## Finding the share of Zr replaced by Hf that gives ZrO2 (P4_2/nmc) a chosen band gap

Our question: at what share of Zr replaced by Hf does the band gap of ZrO2 (P4_2/nmc) reach 6.09 eV, within 0.02 eV? We answer it with HSE06@PBE calculations in GPAW 26.7.0. The structures used here were not relaxed with the same method. They had been relaxed with PBEsol first. The available settings are 0, 25, 50, 75 and 100 %. No values in between can be computed here.

Our starting point is 50 %. There the value is 6.31 eV.

We are too high, and one point says nothing about the slope. Next we run at 25 %, and get 6.20 eV.

We are closer, yet not there. Going further, to 0 %, we get 6.10 eV.

The result lies within the tolerance. The search is over after three runs.

The runs above are summarised below. Read the table from top to bottom to follow the order of work.

```
share replaced (%),band gap (eV)
50,6.31
25,6.20
0,6.10
```